## Search over share of Ta replaced by V for a target mean nearest-neighbour distance of Ta3NbO10 (Pm)

The aim was to find the share of Ta replaced by V at which the mean nearest-neighbour distance of Ta3NbO10 (Pm) reached 1.8020 Å, within 0.0070 Å. This was determined by calculations with r2SCAN in VASP. No settings other than 0, 33.3, 66.7 and 100 % could be used for the runs.

The initial setting was 66.7 %, for which 1.7790 Å was obtained. The value was below the target. To establish the direction of change, a second run was made at 33.3 %, and it gave 1.8162 Å. No available setting met the tolerance. The target, 1.8020 Å, fell between the results at 33.3 % and 66.7 %, and of these 33.3 % came nearest, giving 1.8162 Å. Linear interpolation between them suggested a setting of about 46 %.